**Dependence of the ionisation energy of C (diamond) on thickness of a hydrogen-capped film with (110) faces**

Calculations with PBE in VASP are used to find the thickness of a hydrogen-capped film with (110) faces at which the ionisation energy of C (diamond) is 2.997 eV, within 0.010 eV. All values refer to crystal structures that had been relaxed with PBEsol in an earlier step. Within the present scheme, calculations are possible exclusively at 5, 10.1, 15.1 and 20.1 Å.

The search begins at 20.1 Å, where the value is 2.959 eV.
The search began at an extreme of the available settings. The value obtained there was too low, which leaves only settings on one side. Of these, 15.1 Å is taken next and gives 2.990 eV.
The target, 2.997 eV, is thus reached within the tolerance after two runs.